At which biaxial strain in its plane does the film height of In2GeTe4 (single layer) reach 10.50 Å, within 0.01 Å? This is determined here through r2SCAN calculations in VASP 6.6.1. Results can be obtained at -1.5, -0.75, 0, +0.75 and +1.5 %. Intermediate or additional settings are not available.

The run at 0 % returns 10.36 Å. The first value lies below the target. To determine which way to proceed, a second calculation is made at −0.75 %, giving 10.44 Å. The straight line through the previous two results meets the target at about −1.31 %. Taking the nearest available setting, −1.5 %, the value obtained is 10.50 Å. The target is thereby reached within the tolerance, which ends the search after a total of three runs.